### Search among crystals that contain gallium for a target longitudinal speed of sound

Which of 15 crystals that contain gallium has a longitudinal speed of sound of 5.620 km/s, within 0.100 km/s? To answer this, r2SCAN calculations in VASP were run for one candidate at a time.

Each candidate's mean atomic mass was available in advance and is tabulated here.

| candidate | structure | mean atomic mass (u) |
|---|---|---|
| Ga3SbP2 | P3m1 | 65.5 |
| ScGaO3 | R3c | 32.5 |
| Ga2TeSeS | Cc | 75.6 |
| Al3GaSb4 | Pm | 79.7 |
| AlGaAg2S4 | I-4 | 55.1 |
| Al3GaSb2As2 | Pm | 68.0 |
| SrGa2 | P6/mmm | 75.7 |
| AlGaIn2Sb2As2 | Pmm2 | 90.0 |
| Ga4CoIr3 | Im-3m | 114.3 |
| Ga3InN4 | Cm | 47.5 |
| Al2GaInSb4 | P-4m2 | 90.7 |
| GaB2SbAs2 | P3m1 | 60.5 |
| Ga4SbP3 | P6_3mc | 61.7 |
| Ga4SbP3 | Amm2 | 61.7 |
| Ga2TeS2 | I4_1md | 66.2 |

The search drew on earlier results for crystals that contain gallium, in which a higher mean atomic mass mostly coincided with a lower longitudinal speed of sound.

The search began with Al3GaSb4, which gave 4.675 km/s. Too low. A lower mean atomic mass was sought, and Ga4SbP3 (P6_3mc), at 61.7 u, gave 5.561 km/s. This was the crystal sought, and the search for 5.620 km/s ended after two runs.